Among 10 crystals that contain nitrogen, one is sought with a minimum direct gap of 5.5 eV, within 0.2 eV. Since each minimum direct gap must be calculated with PBEsol in FLEUR, the candidates are taken one by one. Before the present calculations, all structures were relaxed with LDA.

The candidates and their known mean atomic mass are as follows.

```
candidate         mean atomic mass (u)
AlN (Pa-3)                       20.49
AlN (wurtzite)                   20.49
YScGaN3 (P3m1)                   40.93
LiSi2N3 (Cmc2_1)                 17.52
Sc2InN3 (C2/m)                   41.13
Sc2AlN3 (Cmcm)                   26.49
GaInN2 (P3m1)                    53.14
LuInN2 (P3m1)                    79.45
LuYGaN3 (P3m1)                   62.60
AlN (NiAs type)                  20.49
```

Since earlier results for crystals that contain nitrogen show that a higher mean atomic mass mostly comes with a smaller minimum direct gap, the candidates are chosen with this in mind.

The first candidate is LuInN2, and its minimum direct gap comes out as 1.0 eV.

Too low. We move to a lower mean atomic mass and take YScGaN3, whose mean atomic mass is 40.93 u. The result is 1.7 eV.

Since the value lies below the target, LiSi2N3 follows, with its lower mean atomic mass of 17.52 u. It yields 5.6 eV.

With this value the target of 5.5 eV is met within the tolerance, and this crystal is taken as the one sought.